Search among films that contain selenium for a given surface energy

Among 9 films that contain selenium, one with a surface energy of 0.279 J/m², within 0.009 J/m², is to be found. Candidates are calculated one at a time with PBEsol in Quantum ESPRESSO 7.5.

Known mean nearest-neighbour distance of the candidates, from previous calculations:

```
candidate,crystal structure,film,mean nearest-neighbour distance (Å)
HgSe(110),zinc blende,8.8 Å,2.5884
Zn5TeSe3S(010),Imm2,8.0 Å,2.3852
CdPbSe2(10-10),P6_3mc,11.0 Å,2.6881
Zn3BeSeS3(11-20),R3m,7.5 Å,2.2052
Sn2SeS(11-20),R-3m,8.3 Å,2.6696
Ir2Se3(010),Pbcn,12.6 Å,2.4211
PbSe(001),rock salt,15.4 Å,2.9326
Sb4Te3Se3(110),P-1,7.0 Å,2.6911
Zn6Te5Se(100),C2,19.1 Å,2.5406
```

The choice was guided by earlier results for films that contain selenium: where the mean nearest-neighbour distance is larger, the surface energy is mostly lower.

1. Ir2Se3(010) is calculated first. Its surface energy comes out as 1.258 J/m².
2. Since the last value exceeds the target, a candidate with a larger mean nearest-neighbour distance is chosen. PbSe(001) (2.9326 Å) gives 0.262 J/m².
3. To bring the result up, Sb4Te3Se3(110) is calculated next, with a smaller mean nearest-neighbour distance of 2.6911 Å. It gives 0.285 J/m².

This crystal meets the target. The search was completed in three runs.